Identifying a crystal with a specified density among crystals of space group P3m1 that contain antimony

The task is to identify, among 9 crystals of space group P3m1 that contain antimony, one with a density of 6.71 g/cm³ within 0.05 g/cm³. Calculations with LAK in VASP are carried out for one candidate at a time.

The search can draw on the mean atomic mass, which is known for each candidate and listed below.

```
candidate   mean atomic mass (u)
GaBSbP                     58.32
InAuSb2                   138.83
Al3SbN2                    38.45
AlBSbP                     47.63
Al2GaSb3                   81.49
Al3SbAsP                   51.43
Al3Sb2As                   66.56
Al2GaB3Sb6                 73.89
InBSbP                     69.59
```

For crystals of space group P3m1 that contain antimony, a higher mean atomic mass has mostly been accompanied by a higher density in earlier results. This relation is used to direct the search. The search started from InBSbP, for which the calculated density is 5.06 g/cm³. As the value is too low, the search moved to a higher mean atomic mass, taking InAuSb2 (138.83 u). The outcome was 6.74 g/cm³. This identifies the crystal sought, and no further candidates need to be examined.